Band gap of LuAl2BiO6 (Fm-3m) as a function of pressure

For LuAl2BiO6 (Fm-3m), the pressure is to be found at which the band gap equals 2.54 eV to within 0.01 eV. The question is answered by calculations with PBEsol, using VASP. No settings other than 0, 3, 6 and 9 GPa were considered in the calculations.

First, a run at 0 GPa is performed, giving 2.42 eV. The extreme setting used first gave too low a value. Consequently, only the settings on one side were left to be tried, and the run with 6 GPa followed, yielding 2.54 eV. This value lies within the tolerance, so the search was concluded after two runs.